# Control of in-plane stress in V2Se3S (P3m1) by biaxial strain in the (0001) plane

Calculations with PBE+D3(BJ) in GPAW are used to find the biaxial strain in the (0001) plane that brings the in-plane stress of V2Se3S (P3m1) to −3.64 GPa within 0.40 GPa. Calculations are available only at the following settings: -2, -1, +1 and +2 %.

At +1 %, the initial run gives 1.79 GPa.

With the result too high, the next setting is chosen on the side indicated by physics: more stretching needs more tensile stress. The run at −1 % returns −1.87 GPa.

Drawing a straight line through the two most recent results gives an estimate of about −2.0 %. At −2 %, the nearest setting available, the value is −3.87 GPa.

This satisfies the tolerance, and the search is concluded.

For reference, the complete set of runs is tabulated below in the sequence in which they were carried out.

| strain (%) | in-plane stress (GPa) |
|---|---|
| 1 | 1.79 |
| −1 | −1.87 |
| −2 | −3.87 |